Using r2SCAN0 in VASP 6.6.1, I compute the minimum direct gap of one candidate after another among 11 crystals of three elements until one is at 4.9 eV to within 0.1 eV. The structures are not relaxed at this level. I took them from a PBE relaxation done beforehand.

The mean atomic mass is already known for every candidate and is listed below.

```
candidate,mean atomic mass (u)
Zn3CdTe4 (R3m),102
PbTiO3 (cubic perovskite),61
CsCdCl3 (cubic perovskite),70
LuScO3 (I4/mcm),54
BaTiO3 (P4mm),47
SiPbC2 (P-4m2),65
ScAlN2 (P-6m2),25
HfGeO4 (Cmmm),53
Zn5Te3Se2 (Cm),87
SiGeO4 (Cmmm),27
Ga2SbP (P-4m2),73
```

I go by a trend among crystals of three elements: a higher mean atomic mass usually comes with a smaller minimum direct gap.

For HfGeO4, the first candidate, the result is 4.3 eV. That is too low, so next is a crystal with a lower mean atomic mass: SiGeO4, at 27 u. It gives 6.0 eV. A straight line through the last two results puts the target at a mean atomic mass of about 44 u. Among those left, BaTiO3 comes nearest (47 u), and it gives 4.9 eV. Good enough: this crystal meets the target, and it took three runs.